You wanted to know which of the 13 crystals of space group P3m1 has a mean nearest-neighbour distance of 2.620 Å, within 0.020 Å. Since the mean nearest-neighbour distance has to be calculated for one candidate at a time, I ran them one after another with LDA in VASP 6.6.1. The mean atomic mass, which did not need calculating, is given for each candidate in the table below.

| candidate | mean atomic mass (u) |
|---|---|
| MgMn2BiSb | 93.0 |
| RhRu | 102.0 |
| Zn2PBr | 60.4 |
| Al3As2P | 43.6 |
| Ta4WCN4 | 97.6 |
| TiWC | 81.2 |
| AuSbTe2 | 143.5 |
| MgCdSe2 | 73.7 |
| CaAlSiH | 24.0 |
| Hf2Nb3VN6 | 64.2 |
| HfTaNbC3 | 81.4 |
| Si3Ge3C2 | 40.8 |
| Al2InN3 | 35.1 |

Earlier results for crystals of space group P3m1 show that those with a higher mean atomic mass mostly have a larger mean nearest-neighbour distance, and I used this to guide the choice.

1. My first choice was Al2InN3, and its mean nearest-neighbour distance turned out to be 1.910 Å.
2. That is too low, so next I took a crystal with a higher mean atomic mass: AuSbTe2, whose mean atomic mass is 143.5 u. It gave 2.748 Å.
3. That is too high, so next I took a crystal with a lower mean atomic mass: RhRu, whose mean atomic mass is 102.0 u. It gave 2.615 Å.

This is therefore the crystal the search was meant to find, reached after three runs.